# Finding a crystal with a target band gap among crystals of space group P-6m2

Goal: find, among 13 crystals of space group P-6m2, one with a band gap of 4.26 eV (±0.20 eV). Each candidate is calculated in turn with HSE06 in VASP. Earlier calculations give the formation energy of each candidate:

\begin{tabular}{lr}
\hline
candidate & formation energy (eV/atom) \\
\hline
Mg5HgO6 & -2.252 \\
Mg5ZnO6 & -2.582 \\
CsZnSb & -0.471 \\
CuAgBi2O4 & -0.765 \\
CsZnAs & -0.516 \\
HgPb5Se2S4 & -0.384 \\
Na3LiC2O6 & -1.764 \\
Ga2CuAgO4 & -1.390 \\
Y2CuAgO4 & -2.511 \\
AlGaAg2O4 & -1.682 \\
TaNbC2 & -0.610 \\
CsZnP & -0.453 \\
Al2SbAs & -0.135 \\
\hline
\end{tabular}

The choice uses a trend from earlier results for crystals of space group P-6m2: where the formation energy is higher, the band gap is mostly smaller.

Starting with TaNbC2: 0.00 eV. Fell short. Next, Mg5ZnO6, whose formation energy is lower at −2.582 eV/atom, gives 4.38 eV. So this one matches 4.26 eV, and the search ends here.